Goal: find the pressure that gives InAlN2 (Pmn2_1) a change in volume per atom of -2.44 %, to within 0.20 %. Each run is a MACE-MPA-0 calculation in MACE 0.3.16. Calculations exist for 1.5, 3, 4.5 and 6 GPa and for no other settings.

A first calculation at 1.5 GPa returns -1.06 %. The first run used an end setting and gave a value that was too high. Only settings on one side remain. The next is 4.5 GPa, which gives -3.01 %. A linear estimate from the last two runs points to about 3.6 GPa. We run the nearest setting, 3 GPa, and get -2.06 %. The search ends without a match. The target of -2.44 % falls between the results for 3 GPa and 4.5 GPa, but both miss the tolerance. 3 GPa comes closest, at -2.06 %. Linear interpolation gives about 3.6 GPa for the target.